**Selecting from crystals with the zinc-blende structure on the basis of cohesive energy**

This study searches 10 crystals with the zinc-blende structure for a cohesive energy of 4.64 eV/atom within 0.10 eV/atom. Each candidate is evaluated in turn with r2SCAN as implemented in VASP 6.6.1. Prior to these calculations, all structures were relaxed using AFQMC.

Each candidate is listed below together with its mean atomic mass, which is known beforehand.

```
candidate  mean atomic mass (u)
ZnS                       48.72
CdSe                      95.69
AlN                       20.49
BAs                       42.87
BP                        20.89
GaP                       50.35
PbTe                     167.40
GaAs                      72.32
BeTe                      68.31
GaSb                      95.74
```

Among crystals with the zinc-blende structure, previous calculations show that a higher mean atomic mass generally accompanies a lower cohesive energy. The selection is informed by this correlation.

The initial calculation, for CdSe, returns a cohesive energy of 2.56 eV/atom. The result is below the target, so BP, with a lower mean atomic mass of 20.89 u, is calculated next and gives 5.27 eV/atom. From a linear estimate through the last two points, the target should lie at a mean atomic mass of approximately 38.28 u. We therefore calculate BAs (42.87 u), the nearest remaining candidate, obtaining 4.63 eV/atom. Agreement with 4.64 eV/atom is achieved within the tolerance, identifying this crystal as the one sought.